Calculations with PET-OMAD-S in UPET 0.3.1 are used to search 13 crystals of space group I4/mmm for a transverse speed of sound of 3.165 km/s, within 0.100 km/s. One candidate is calculated at a time.

The candidates and their volume per atom, as obtained in earlier calculations, are listed in the table below.

| candidate | volume per atom (Å³) |
|---|---|
| CaNi2Si2 | 14.9 |
| LaNi2B2C | 11.4 |
| Ti2NbN3 | 9.7 |
| TiIr3 | 14.1 |
| Cd5Te4Se | 26.1 |
| YSc2N3 | 12.3 |
| Sr2Hg | 37.1 |
| CuAgSn | 17.5 |
| VW4Si10 | 13.2 |
| Ta8Au | 17.5 |
| KAgO | 21.6 |
| Hf2TiC3 | 11.6 |
| LaNi2P2 | 14.9 |

Previous results for crystals of space group I4/mmm suggest that a larger volume per atom is mostly accompanied by a lower transverse speed of sound. The next candidate is chosen on this basis.

The initial candidate is Hf2TiC3, which gives 3.958 km/s. The result lies above the target, so LaNi2P2 is taken next because of its larger volume per atom of 14.9 Å³. It gives 3.086 km/s. This crystal meets the target of 3.165 km/s within the tolerance and is the one sought.